The task is to find the pressure at which KAsO3 (Fd-3m) has a lattice parameter a of 9.85 Å, within 0.02 Å. The calculations are carried out with PET-OMat-S in UPET 0.3.1. The runs are restricted to 0, 4, 8, 12 and 16 GPa, and no other settings can be used.

A first run at 0 GPa yields 10.06 Å. At this stage the value is too high. We know that pressure usually shortens the lattice parameters, so we move to 4 GPa and obtain 9.95 Å. A straight line through the last two runs reaches the target at about 7.6 GPa. The nearest available setting is 8 GPa, which gives 9.86 Å. The target of 9.85 Å is met within the tolerance, and the search ends here.